We wanted to find the biaxial strain in the (11-20) plane at which the volume per atom of GaAsO4 (P3_121) came to 15.5 Å³, within 0.1 Å³, and answered this with MACE-MPA-0 calculations in MACE 0.3.16. Only -3, -1.5, 0, +1.5 and +3 % were open to calculation, so the answer had to be chosen from among these values.

We began at +3 % and obtained 15.8 Å³. At this stage the value was too high. It is known that stretching a crystal usually gives it more volume. The search therefore continued with 0 %, and the result was 15.1 Å³. The linear estimate from the last two runs was about +1.7 %. The closest setting available was +1.5 %, and it gave 15.5 Å³. This was within the tolerance of the target, and the search ended after three runs.